### Adjusting pressure to reach a chosen mean nearest-neighbour distance in SiGeO4 (Fmmm)

Target: a mean nearest-neighbour distance of 1.643 Å for SiGeO4 (Fmmm), within 0.002 Å. To get there, the pressure is changed and each run is calculated in CP2K with PBE. We can set up runs at 0, 3, 6 and 12 GPa and at no other setting.

First run at 0 GPa: 1.656 Å. Pressure usually brings the atoms closer together. With the value too high, that points to 6 GPa as the next setting. Result: 1.631 Å. On a linear estimate the target lies at about 3.1 GPa. The closest setting that can be run is 3 GPa: 1.643 Å. Target reached, and the search ends after three runs.